Goal for Sr3Ti2O7 (I4/mmm): find the biaxial strain in the (001) plane that gives a density of 4.804 g/cm³, to within 0.010 g/cm³. Runs are done in Quantum ESPRESSO 7.5 at the PBE level. We can set up runs at -2, -1, 0, +1 and +2 % and at no other setting.

Run 1, at 0 %, yields 4.931 g/cm³.

Current value too high. As stretching a crystal usually lowers its density, +1 % is the setting to try now. It gives 4.867 g/cm³.

Drawing a straight line through the two latest results points to roughly +2.0 %. At +2 %, the nearest setting, the value is 4.803 g/cm³.

Target reached, and the search ends after three runs.